At which share of Se replaced by Ge does the distance to the site's neighbours of Se (P3_121) come to 2.575 Å, give or take 0.004 Å? We answer this with rVV10 runs in the unnamed plane-wave code. The available settings are limited to 0, 3.7, 5.56 and 11.11 %, and the answer must be sought among these.

At 11.11 % the first run comes out at 2.593 Å. Since the first run already used an extreme setting and its value was too high, the search can only move one way. 5.56 % is next and gives 2.584 Å. From a straight line through the two latest results, the target should be near 0.0 %. At 0 %, the closest option, the result is 2.466 Å. 0 % and 5.56 % enclose the target. Trying 3.7 %, which sits between them, gives 2.574 Å. Close enough to 2.575 Å, so we're done.